I look for a band gap of 2.820 eV, within 0.100 eV, among 12 crystals of four elements. The calculations are done with PBE in CP2K, one crystal at a time. For the structures I relied on a prior relaxation with PBEsol, a separate method from the one behind these numbers.

The following table gives the mean atomic mass of the candidates, which is known beforehand.

```
candidate     structure  mean atomic mass (u)
GeBiSbSe4         I-4m2                102.75
K2NbCuO4          P-6m2                 37.33
KLiH2O2              Pm                 13.34
Al4SbAs2P          Aem2                 51.31
SrTiAl2O6           R32                 28.54
CsRbSn2Cl6       P4/mmm                 66.85
Au3Pd2Si3Bi2       P2/m                130.60
CaRu2GeO6         Fm-3m                 41.08
LaScCdO4           I4mm                 51.47
NiCu2Ru3Mo2        C222                 85.11
Hf2TiSiO8            P2                 46.74
ScAlCu2O4          C2/m                 32.88
```

Earlier results tell me that, for crystals of four elements, the band gap mostly goes down when the mean atomic mass goes up. This guides which candidate I try next.

I start with CaRu2GeO6, whose band gap comes out at 0.000 eV. Since the value lies below the target, I choose a crystal with a lower mean atomic mass. This is KLiH2O2 (13.34 u), which gives 3.215 eV. Drawing a straight line through the two latest points, I expect the target at a mean atomic mass of about 16.75 u. I take SrTiAl2O6, at 28.54 u, the nearest one left, and obtain 1.894 eV. This is where the search ends without a match. The rule and the results both point to a mean atomic mass between 13.34 u and 28.54 u, and no untried candidate has one there. The nearest result belongs to KLiH2O2, at 3.215 eV.